To find the strain along [100] under uniaxial stress giving SiGeO4 (Cmmm) a density of 5.255 g/cm³ (tolerance 0.006 g/cm³), a series of PET-OMAD-S calculations was run in UPET 0.3.1. Runs are limited to -1.6, -0.8, 0, +0.8 and +1.6 %.

The search starts at -1.6 %, with a result of 5.352 g/cm³. Stretching a crystal usually lowers its density, and the value so far is too high. The next run accordingly uses 0 % and yields 5.291 g/cm³.

The linear estimate is +0.94 %. The next run is therefore at +0.8 %, and it gives 5.258 g/cm³. This meets the target of 5.255 g/cm³ within the tolerance, and the search stops here.